The effective hole mass of SrTiO3 (I4/m) is to be brought to 2.27 mₑ, within 0.01 mₑ, by choice of the biaxial strain in the (001) plane. Runs at several settings are calculated with PBEsol in Quantum ESPRESSO 7.5. Runs may be carried out at -2, -1, 0, +1 and +2 %, and at no other settings.

A starting run at +2 % yields 2.34 mₑ. Too high a value was returned by the first run, made at an extreme setting. This left settings on a single side, of which +1 % was taken next. It gave 2.27 mₑ. Since the tolerance is satisfied, the search stops at this point, after two runs.